Calculations with PBEsol in VASP are used to identify which of 11 crystals that contain barium has a Young's modulus of 159.16 GPa, to within 9.00 GPa. They are done one candidate at a time.

The following table gives the formation energy of the candidates, as obtained in earlier calculations.

| candidate | formation energy (eV/atom) |
|---|---|
| BaBrF (P4/nmm) | -3.23 |
| Ba2ZrHfO6 (P4/mmm) | -3.44 |
| BaGa3Pt (I4mm) | -0.66 |
| Ba2InSbO6 (P4/mmm) | -2.22 |
| BaPbBi2 (P4/mmm) | -0.51 |
| BaMgGe (half-Heusler) | -0.36 |
| BaSrZr2O6 (Amm2) | -3.38 |
| BaRu2As2 (I4/mmm) | -0.70 |
| K3Ba (Fm-3m) | 0.14 |
| BaCaZr2O6 (Pmm2) | -3.34 |
| BaNaTa2O6 (P4/mmm) | -2.89 |

The choice is guided by earlier results for crystals that contain barium, which show that those with a higher formation energy mostly have a lower Young's modulus.

We begin with K3Ba, which gives 4.26 GPa. The value is below the target, which points to a lower formation energy. Accordingly, BaNaTa2O6 (formation energy -2.89 eV/atom) is calculated and gives 278.61 GPa. The value is above the target, which points to a higher formation energy. Accordingly, BaRu2As2 (formation energy -0.70 eV/atom) is calculated and gives 115.85 GPa. Too low. We move to a lower formation energy and take Ba2InSbO6, whose formation energy is -2.22 eV/atom. The result is 200.39 GPa. The rule guiding the search and the values computed so far both point to a formation energy from -2.22 eV/atom to -0.70 eV/atom. Every candidate not yet tried lies outside this interval. The search therefore ends after four runs, with Ba2InSbO6 closest at 200.39 GPa.